Here the strain along [100] under uniaxial stress is varied until the volume per atom of WSnO5 (Pm) lies within 0.020 Å³ of 13.737 Å³. Every run uses PBEsol and the program VASP. The settings at which a run can be made are -2.4, -1.2, 0, +1.2 and +2.4 %, and none besides.

At 0 % the calculation gives 13.646 Å³.

It is known that stretching a crystal usually gives it more volume. With the present result too low, that points us towards +1.2 %, and the calculation there gives 13.748 Å³. This lies within the tolerance, so we are finished after two runs.